The aim was to find which of 12 crystals that contain nitrogen had an elastic constant C11 of 369.20 GPa, within 20.00 GPa. The elastic constant C11 was calculated for one candidate at a time with LDA in CP2K 2026.2. Values of volume per atom for all candidates were available from earlier calculations and are tabulated below.

<table>
<tr><th>candidate</th><th>structure</th><th>volume per atom (Å³)</th></tr>
<tr><td>Sn3N4</td><td>P6_3/m</td><td>15.9</td></tr>
<tr><td>Al2PN</td><td>R3m</td><td>14.6</td></tr>
<tr><td>VN</td><td>rock salt</td><td>8.3</td></tr>
<tr><td>ScN</td><td>zinc blende</td><td>13.8</td></tr>
<tr><td>Cr3AlN</td><td>Pm-3m</td><td>10.5</td></tr>
<tr><td>Ca6BiSbN2</td><td>Fm-3m</td><td>21.9</td></tr>
<tr><td>Al3P2N</td><td>P3m1</td><td>16.4</td></tr>
<tr><td>InN</td><td>rock salt</td><td>12.4</td></tr>
<tr><td>Si3N4</td><td>Fd-3m</td><td>8.1</td></tr>
<tr><td>YSc2InN4</td><td>I4/mmm</td><td>12.1</td></tr>
<tr><td>AlInSbN</td><td>R3m</td><td>20.8</td></tr>
<tr><td>MgGeN2</td><td>R3m</td><td>11.7</td></tr>
</table>

Earlier results for crystals that contain nitrogen showed that those with a larger volume per atom mostly had a lower elastic constant C11. This trend guided the choice of candidates. The first calculation, for Si3N4, returned 551.86 GPa. Too high. A larger volume per atom was sought, and YSc2InN4, at 12.1 Å³, gave 368.56 GPa. It matched 369.20 GPa within the tolerance, which identified it as the crystal looked for. The search took two runs.